This exercise finds the share of O replaced by S giving TaNbW2O8 (Cmm2) a density of 7.4 g/cm³, within 0.1 g/cm³. All runs are PET-MAD-S 1.6 calculations in UPET 0.3.1. The calculations can be set up for the following settings and no others: 0, 25, 62.5, 87.5 and 100 %.

Starting at 100 % gives 6.4 g/cm³.

The first result, taken at an end of the range, was too low. This leaves only one direction open. Running with 62.5 % gives 7.4 g/cm³.

The result lies within the tolerance, and the target of 7.4 g/cm³ is met after two runs.